Target: a minimum direct gap of 10.1 eV, within 0.2 eV, among 12 crystals with the wurtzite structure. Candidates are calculated sequentially with HSE06 in VASP. These calculations start from structures that had already been relaxed with LDA. The candidates, with their known values of mean atomic mass, are as follows.

```
candidate  mean atomic mass (u)
GaN                       41.87
ZnSe                      72.18
SiC                       20.05
SiGe                      50.36
ZnS                       48.72
InP                       72.90
AlAs                      50.95
AlSb                      74.37
AlN                       20.49
BN                        12.41
SnC                       65.36
AlP                       28.98
```

The choice of candidate is guided by earlier results for crystals with the wurtzite structure: in these, the mean atomic mass and minimum direct gap mostly move in opposite directions, so a higher mean atomic mass points to a smaller minimum direct gap. We begin with SiC, which gives 5.1 eV. The last result is short of the target, so the search moves to BN, which has a lower mean atomic mass (12.41 u). It returns 10.1 eV. This is the crystal the search was looking for, so it ends here.